**Searching crystals that contain gallium for a target effective hole mass**

Among 10 crystals that contain gallium, which reaches an effective hole mass of 0.39 mₑ to within 0.05 mₑ? Calculations with VASP at the PBEsol level, one crystal at a time, decide it. Below are the band gaps of the candidates, as found in earlier calculations.

| candidate | band gap (eV) |
|---|---|
| GaPSe2S2 (C2) | 1.512 |
| YAlGaN3 (Cc) | 2.315 |
| ScGaCu2O4 (P-31m) | 1.581 |
| Sc3GaInN5 (Cm) | 0.986 |
| ZnGa6SiN8 (Pm) | 1.638 |
| Ca2GaAgTe4 (I-42m) | 1.185 |
| Ga2HgS4 (Ama2) | 0.635 |
| YAlGaN3 (P2_1) | 2.336 |
| Al2Ga3InN6 (P1) | 2.027 |
| AlGa4In2N7 (Imm2) | 0.808 |

For crystals that contain gallium, earlier results mostly pair a larger band gap with a larger effective hole mass, and this guides the search.

First up is GaPSe2S2: 0.62 mₑ. Since the value is too high, we pick Sc3GaInN5 with its smaller band gap (0.986 eV) and obtain 0.48 mₑ. A linear estimate from the last two results points to a band gap near 0.648 eV, so we take Ga2HgS4 (0.635 eV), the nearest remaining, and get 0.39 mₑ. The target, 0.39 mₑ, is met within tolerance, so the search ends with this crystal after three runs.